**Matching a target minimum optical phonon frequency within a set of crystals of space group P-4m2**

Our question is which of 10 crystals of space group P-4m2 has a minimum optical phonon frequency of 79.2 cm⁻¹, allowing a tolerance of 2.0 cm⁻¹. We calculate the minimum optical phonon frequency with r2SCAN in GPAW 26.7.0, one candidate after another.

For each candidate we also know the volume per atom from previous calculations. These values are collected in the following table.

| candidate | volume per atom (Å³) |
|---|---|
| GaAlAs2 | 22.927 |
| CsKMgTe2 | 41.880 |
| Si3C | 14.775 |
| ScAlAs2 | 25.637 |
| CsKMgS2 | 30.527 |
| Al4As3P | 22.324 |
| Li2CrSe2 | 21.305 |
| AlInSbAs | 28.654 |
| LiInSe2 | 26.150 |
| CsKMgSe2 | 34.261 |

We can let earlier results guide the search. Among crystals of space group P-4m2, those with a larger volume per atom have mostly shown a lower minimum optical phonon frequency.

To get started, we calculate CsKMgS2 and obtain 34.4 cm⁻¹. That falls short of the target, so we move to a smaller volume per atom and calculate GaAlAs2 (22.927 Å³). The result is 93.8 cm⁻¹. A linear estimate from the last two results gives a volume per atom of about 24.795 Å³. The closest remaining candidate is ScAlAs2, at 25.637 Å³. The result is 78.8 cm⁻¹. With this result we have found the crystal we were after, and no further calculations are needed. In total, the search for 79.2 cm⁻¹ took three runs.